Searching crystals of space group Pnma that contain bromine for a wanted effective hole mass

The question is which of 9 crystals of space group Pnma that contain bromine has an effective hole mass of 0.70 mₑ, within 0.03 mₑ. The effective hole mass is calculated with PBEsol in VASP 6.6.1, one candidate at a time. Previous calculations provide the minimum direct gap for all candidates, as follows:

```
candidate  minimum direct gap (eV)
MgInBr3                        2.2
Na2ZnBr4                       3.7
CsSnBr3                        2.4
BiBrO                          2.8
KPbBr3                         3.3
RbPbBr3                        2.8
CsBaBr3                        4.4
CsPbBr3                        2.9
InSnBr3                        1.9
```

Earlier results for crystals of space group Pnma that contain bromine show that those with a larger minimum direct gap mostly have a larger effective hole mass. I used this to choose the candidates.

1. The first candidate is BiBrO, with an effective hole mass of 1.05 mₑ.
2. Since the value is too high, the next choice is MgInBr3, whose minimum direct gap is smaller at 2.2 eV. The result is 0.81 mₑ.
3. The linear estimate from the last two results is a minimum direct gap of about 1.9 eV. The closest remaining candidate is InSnBr3, at 1.9 eV, giving 0.71 mₑ.

So this crystal is the one that was wanted, and no further candidates need to be checked.